For AlInP2 (R3m), the mean nearest-neighbour distance should come to 2.4034 Å, within 0.0004 Å. Calculations with PBE in VASP determine the thickness of a film with (11-20) faces needed. Calculations are available only at the following settings: 4, 6.1, 8.1 and 10.1 Å.

The search begins at 10.1 Å, with a result of 2.4093 Å. Starting at an extreme setting gave a value above the target. The remaining candidates therefore all lie on one side, and 8.1 Å is tried next. The result is 2.4046 Å.

Continuing in the same direction, the run at 6.1 Å yields 2.4035 Å. This lies within the tolerance of the target, so the search ends after three runs.